Choice of biaxial strain in the (0001) plane for a target band gap in MoSe2 (P6_3/mmc)

The biaxial strain in the (0001) plane at which the band gap of MoSe2 (P6_3/mmc) equals 0.544 eV, to within 0.007 eV, is found by calculations in Elk with LDA. Before these calculations, the structures were relaxed with PBE+D3(BJ). Runs can be carried out at 0, +1.2, +2.4 and +3.6 % and at no other setting.

A first calculation at 0 % returns 0.681 eV.

The first run lies at a limit of the range, and its result is too high. Only one direction is left. The run at +1.2 % gives 0.655 eV.

The last step went the right way but not far enough, so the next run is at +2.4 %, further on. It gives 0.637 eV.

Since the last step fell short, +3.6 % is tried next. The result is 0.548 eV.

The deviation from the target 0.544 eV is within the tolerance. The search ends here.